Which of 12 crystals that contain gallium has a band gap of 4.6 eV, within 0.1 eV? The band gap is calculated with SCAN in VASP 6.6.1, one candidate at a time. Structural relaxation was done separately, with PBEsol, before these calculations. Each candidate's mean atomic mass is known beforehand and is given here.

```
candidate     structure  mean atomic mass (u)
GaSb4N5             R3m                 62.68
Al2Ga2AsP3           Pm                 45.16
ScAl3Ga2N6           Cm                 29.12
AlGa5As3PN2          Pm                 54.95
Ga5InAs6           P3m1                 76.08
GaCd2AgS4        Pmn2_1                 66.33
Ga3AsN2            Imm2                 52.02
Sc2Al2GaInN6         C2                 34.37
Al4Ga4PN7            Cm                 32.24
Al3Ga2Sb2As3        R3m                 68.87
Y2GaRe4GeC2        Amm2                108.90
AlGaO3              R3c                 28.94
```

For crystals that contain gallium, earlier results indicate that the band gap is mostly smaller where the mean atomic mass is higher. The choice of candidates follows this. We start with Sc2Al2GaInN6, which gives 2.3 eV. Below the target, the search moves to a lower mean atomic mass and takes AlGaO3 (28.94 u). This gives 4.6 eV. The crystal matches the target value 4.6 eV within the tolerance, which ends the search.